Which of 10 crystals that contain oxygen has a density of 5.754 g/cm³, to within 0.100 g/cm³? We calculate the density one candidate at a time with MACE-MPA-0 in MACE.

The known mean atomic mass of each candidate is given in the following table.

| candidate | mean atomic mass (u) |
|---|---|
| CuHgC2O6 (R-3) | 38.42 |
| Lu2Ti2O7 (Fd-3m) | 50.70 |
| NaTaO3 (P4/mbm) | 50.39 |
| La3ScO6 (Cm) | 55.77 |
| ZrTiO4 (P4/mmm) | 33.85 |
| Li2TiCoO4 (C2/m) | 23.08 |
| Lu3GaO6 (R3) | 69.06 |
| Sr2ZrHfO6 (Pmm2) | 54.09 |
| LuYSc2O6 (Pm) | 44.98 |
| SiO2 (P2_1) | 20.03 |

Earlier results for crystals that contain oxygen show that those with a higher mean atomic mass mostly have a higher density. This guides the choice of candidates.

We start with Lu3GaO6, which gives 9.062 g/cm³. Too high, so we pick a lower mean atomic mass. For CuHgC2O6, with 38.42 u, we get 5.719 g/cm³. This crystal is the one we were looking for.